The task is to pick out, among 8 crystals that contain hafnium, one with a band gap of 3.560 eV, within 0.100 eV. Each candidate is calculated in turn with PBE in CP2K. The geometry of each crystal came from an earlier relaxation with LDA, a method other than the one used for the values here.

The mean atomic mass of all candidates is already available and is shown below.

| candidate | mean atomic mass (u) |
|---|---|
| Zr2HfO6 (Immm) | 50.77 |
| ZrHfPb2O6 (P4/mmm) | 78.01 |
| HfPbS3 (Pnma) | 96.37 |
| ZrHf4N5 (I4/mmm) | 87.52 |
| Hf3CN2 (P-3m1) | 95.92 |
| Sr3HfTi2O9 (P-3m1) | 45.41 |
| ZrHfO4 (P2_1/c) | 55.62 |
| Ba2ZrHfO6 (P4/mmm) | 64.04 |

In earlier calculations on crystals that contain hafnium, a higher mean atomic mass has mostly been accompanied by a smaller band gap, which gives the search a sensible direction.

To start with, ZrHfPb2O6 is calculated and gives 2.422 eV. That is too low, so the next candidate should have a lower mean atomic mass: Ba2ZrHfO6, with 64.04 u. It gives 3.515 eV. The result sits close enough to the target to settle the matter, and the search ends with this crystal after two runs.